The task is to find a crystal with a minimum direct gap of 1.089 eV among 13 crystals that contain sulfur. A result within 0.050 eV counts. We run rVV10 in the unnamed code, one candidate at a time.

The table below lists the volume per atom for each candidate. These values come from earlier calculations.

| candidate | volume per atom (Å³) |
|---|---|
| ZnS (Cmcm) | 19.221 |
| TeH2C6S2I2 (P-1) | 19.796 |
| Cu2SO4 (Fddd) | 12.924 |
| Nb2Sn3S10 (C2/m) | 23.151 |
| ZrHfSe2S2 (P3m1) | 24.398 |
| PtSn2Se3S3 (Cm) | 23.678 |
| SnS2 (CdI2 type) | 23.586 |
| GeSb2S4 (R3m) | 24.292 |
| H4CSN2 (Pmc2_1) | 10.677 |
| PH2C8SF3 (P-1) | 12.310 |
| AgBP2S6 (C2) | 21.122 |
| Sn2S3 (Pnma) | 24.523 |
| Mo4Se7S (Pm) | 20.993 |

For crystals that contain sulfur, past results show a trend. When the volume per atom is larger, the minimum direct gap is mostly smaller. We let this guide the search. Our first calculation is for Sn2S3. It gives 0.563 eV. With the result below the target, the search moved to Mo4Se7S, whose volume per atom is smaller at 20.993 Å³, and obtained 1.075 eV. This crystal is the one we were looking for.